### Setting the biaxial strain in the (10-10) plane so that Ni4Si3Ge (R3) has the required density

Task: determine the biaxial strain in the (10-10) plane for which the density of Ni4Si3Ge (R3) equals 6.95 g/cm³ to within 0.01 g/cm³, using PET-OMat-S calculations in UPET. Restrict the search to -2.25, -1.5, -0.75 and 0 %, since these are the only settings at which runs can be carried out.

Run 1 at 0 %: 6.85 g/cm³. At present the value is too low. It is known that stretching a crystal usually lowers its density, so the search moves to -1.5 %. This gives 6.92 g/cm³. A straight line through the two latest results meets the target near -2.14 %, so the next run is at -2.25 %: 6.95 g/cm³. This is within the tolerance of the target, so the search ends here.